Finding the share of Ni replaced by Li that gives MgInNi2 (I4/mmm) a chosen mean nearest-neighbour distance

I tried to determine the share of Ni replaced by Li at which MgInNi2 (I4/mmm) reaches a mean nearest-neighbour distance of 2.69 Å, allowing a deviation of 0.01 Å. All runs were done with SevenNet-l3i5 in SevenNet. The settings available to me were 0, 25, 50, 75 and 100 %, and no others.

At 50 %, where I began, the value came out as 2.75 Å. Since the result was too high and a single run did not show the direction, I ran a second calculation at 0 %, which gave 2.67 Å.

Between 0 % and 50 % the result passes the target, so I ran 25 % next. This gave 2.69 Å. Because this result is within the tolerance of the target, I did not need any further runs.